Tuning the volume per atom of Hg5Se4S (R3m) by strain along [0001] under uniaxial stress

For Hg5Se4S (R3m), the strain along [0001] under uniaxial stress is varied until the volume per atom comes to 28.00 Å³ within 0.02 Å³. Method: PBEsol, program: Quantum ESPRESSO 7.5. No settings other than -2, -1, 0, +1 and +2 % can be run.

The search begins at 0 %, which gives 28.20 Å³.

Result so far: too high. It is known that stretching a crystal usually gives it more volume. Accordingly, −2 % was run next and gave 27.99 Å³. This is within the tolerance, and the search ends.